The task is to locate the biaxial strain in the (100) plane at which NbSnSe2S2 (P2/m) reaches a density of 5.50 g/cm³, with a tolerance of 0.01 g/cm³. Calculations were done with LDA in SIESTA. Runs are available only at -2.4, -1.6, -0.8 and 0 %.

Run 1 was made at 0 % and gave 5.43 g/cm³. At this stage the value is too low. Given that stretching a crystal usually lowers its density, -0.8 % is the setting to try. It returns 5.47 g/cm³.

From the last two points, a linear estimate places the target at about -1.40 %. The run at -1.6 %, the closest setting, returns 5.51 g/cm³. With 5.51 g/cm³ at -1.6 %, the target is reached in three runs.

Run log, in chronological order:

| strain (%) | density (g/cm³) |
|---|---|
| 0 | 5.43 |
| -0.8 | 5.47 |
| -1.6 | 5.51 |